Screening crystals of the NiAs type for a target density

Target: a density of 5.7 g/cm³, within 0.4 g/cm³, among 12 crystals of the NiAs type. Each candidate is calculated in turn with r2SCAN in the unnamed plane-wave code. The table lists the known mean atomic mass of every candidate.

```
candidate  mean atomic mass (u)
MgO                        20.2
BaO                        76.7
MnSb                       88.3
CaO                        28.0
WO                         99.9
SrO                        51.8
PtSb                      158.4
BaTe                      132.5
PbSe                      143.1
HgH                       100.8
SnSe                       98.8
InP                        72.9
```

For crystals of the NiAs type, earlier results show mean atomic masses and densities rising together in most cases, and the choice of candidates follows this.

SrO comes first and gives 5.0 g/cm³. The value is below the target. A candidate with a higher mean atomic mass, InP at 72.9 u, gives 5.7 g/cm³. This lies within tolerance, so this crystal is the one sought.